The question is simple: for which pressure does the minimum direct gap of AlB7N8 (Fmm2) come to 3.61 eV, within a margin of 0.01 eV? Calculations with PBE+D3(BJ) in CP2K supply the answer. Each structure had first been relaxed with r2SCAN+D3(BJ), a separate method from that used for the calculations themselves. Only certain settings are open to the calculations here, namely 0, 0.5, 1 and 2 GPa.

At 0 GPa, the starting point, the result is 3.66 eV. The search began at an extreme setting, and the result came out too high. That leaves settings on one side only. Trying 0.5 GPa next gives 3.64 eV. Drawing a straight line through the two most recent results puts the target near 1.25 GPa. We run at 1 GPa, the closest setting on offer, and get 3.61 eV. The result is within the tolerance, so the search finishes after three runs.

The full sequence of calculations, as described above, is set out in the table below.

| pressure (GPa) | minimum direct gap (eV) |
|---|---|
| 0 | 3.66 |
| 0.5 | 3.64 |
| 1 | 3.61 |